For SnS2 (CdI2 type), the phonon-limited electron mobility at 300 K depends on the pressure. We look for the setting that gives 98.42 cm²/(V s), within 2.00 cm²/(V s), using PBE+D3(BJ) in Quantum ESPRESSO. Mobilities combine HSE06 bands (VASP) with GGA electron–phonon couplings (Quantum ESPRESSO). The choice is restricted. Runs are possible at 0, 0.5, 1 and 1.5 GPa, and not at values in between.

The first run, at 0 GPa, gives 73.82 cm²/(V s). The opening run, at one extreme of the settings, fell short of the target. Because of this, only settings on one side are left. We try 1 GPa next and obtain 99.23 cm²/(V s).

This is within the tolerance of the target, so the search ends after two runs. If we interpolate between the runs, 98.42 cm²/(V s) is reached exactly at roughly 0.968 GPa.